**Matching a set maximum zone-centre phonon frequency without LO shift within a group of crystals that contain lead**

A maximum zone-centre phonon frequency without LO shift of 251.6 cm⁻¹, within 30.0 cm⁻¹, is sought among 12 crystals that contain lead. Candidates are calculated one after another with PET-OMat-S in UPET. The following table shows the mean nearest-neighbour distance for each candidate, taken from earlier calculations.

\begin{tabular}{lrr}
\hline
candidate & structure & mean nearest-neighbour distance (Å) \\
\hline
Si5Ge3PbC3 & Pm & 2.090 \\
Cd2Pb2SeS3 & P3m1 & 2.693 \\
Si3Pb5C2 & Cm & 2.362 \\
K2SnPbBr6 & P4/mmm & 3.182 \\
Ge3Pb & Cmcm & 2.559 \\
ZrPbSeO2 & P4/mmm & 2.399 \\
ZnPbS2 & P6\_3mc & 2.489 \\
CoAg2Pb & Heusler & 2.916 \\
Pb6TeSe5 & P-6m2 & 3.046 \\
Hf2SiPbO8 & Imm2 & 1.934 \\
Pb7Se3S4 & R-3m & 3.037 \\
Pb5TeS4 & I-4m2 & 2.902 \\
\hline
\end{tabular}

Earlier results for crystals that contain lead suggest a rule. A larger mean nearest-neighbour distance mostly comes with a lower maximum zone-centre phonon frequency without LO shift. Candidates were chosen with this in mind. The search starts with ZrPbSeO2. The result is 379.8 cm⁻¹. This lies above the target. A larger mean nearest-neighbour distance is needed. ZnPbS2 has 2.489 Å and gives 303.8 cm⁻¹. By a linear estimate, the target lies at a mean nearest-neighbour distance of about 2.551 Å. The nearest candidate left is Ge3Pb (2.559 Å). It gives 240.3 cm⁻¹. The crystal meets the condition. The search took three runs.